The question was which of 10 crystals that contain bismuth has a formation energy of -0.2181 eV/atom, within 0.0500 eV/atom. The formation energy was calculated with r2SCAN+D3(BJ) in GPAW, for one candidate at a time. For each candidate, the mean atomic mass, which was known beforehand, is given in the following table.

| candidate | structure | mean atomic mass (u) |
|---|---|---|
| BiS2 | CdI2 type | 91.0 |
| Mg3Bi2S2Cl8 | C2/m | 55.9 |
| Bi2Se3 | R-3m | 131.0 |
| Bi3SbSe4S2 | Cm | 112.9 |
| AgBiF4 | R-3m | 65.5 |
| Bi2SeSCl2 | Pmc2_1 | 100.0 |
| Cd3Bi2S2Cl8 | C2/m | 73.5 |
| Sc2Bi2AsCl | P3m1 | 103.0 |
| BiSbI6 | P312 | 136.5 |
| PtBi2 | P31m | 204.3 |

Earlier results for crystals that contain bismuth show that those with a higher mean atomic mass mostly have a higher formation energy, and this was used to guide the choice of candidates.

The first candidate taken was Sc2Bi2AsCl, and its formation energy came out as -0.7280 eV/atom.

Too low, so the search moved to a higher mean atomic mass, choosing BiSbI6 at 136.5 u. It gave -0.7285 eV/atom.

For BiSbI6, the result went the wrong way, which shows that the mean atomic mass does not decide everything. The search was continued from there. To bring the result up, PtBi2 was taken next, as its mean atomic mass of 204.3 u is higher. It gave -0.2230 eV/atom.

The tolerance is met, so this is the crystal that was being looked for.